The target was an effective electron mass of 0.214 mₑ, with a tolerance of 0.050 mₑ, and the candidates were 12 crystals that contain lead. Each run used r2SCAN+rVV10 in VASP and covered a single candidate. Before the search, we gathered the band gap of each candidate from earlier calculations:

| candidate | structure | band gap (eV) |
|---|---|---|
| PbTeO3 | P2_1/m | 2.61 |
| HgPbSe2 | Cm | 0.80 |
| PbBi2Te4 | R-3m | 0.83 |
| Sc2PbB2O7 | R32 | 4.53 |
| Pb2SeS | P4mm | 0.48 |
| MgPbS2 | R3m | 1.44 |
| MgPbSe2 | Cm | 0.92 |
| ZrTiPb2O6 | Fm-3m | 2.75 |
| Pb4As2Te2S5 | R-3m | 0.39 |
| ZnWPb2O6 | Fm-3m | 2.87 |
| SnPbI4 | R-3m | 2.22 |
| SnPbF4 | P4/nmm | 3.61 |

The choice was guided by earlier results for crystals that contain lead: among them, a larger band gap mostly came with a larger effective electron mass.

The first candidate was MgPbS2, whose effective electron mass came out as 0.546 mₑ. The last value exceeded the target, so Pb2SeS, with its smaller band gap of 0.48 eV, was calculated next, giving 0.188 mₑ. The value was close enough to 0.214 mₑ, and the search stopped with this crystal.